The question is which biaxial strain in the (110) plane brings the density of ZrNbO4 (P-4m2) to 6.301 g/cm³, within 0.007 g/cm³. Calculations with PBE in Quantum ESPRESSO answer it. The set of possible settings is limited to -1.5, -1, -0.5 and 0 %.

Run one is at -1 %. It gives 6.252 g/cm³. So far the result is too low. Since stretching a crystal usually lowers its density, the next setting is -1.5 %. It gave 6.299 g/cm³. The result lies within the tolerance. No further runs are needed.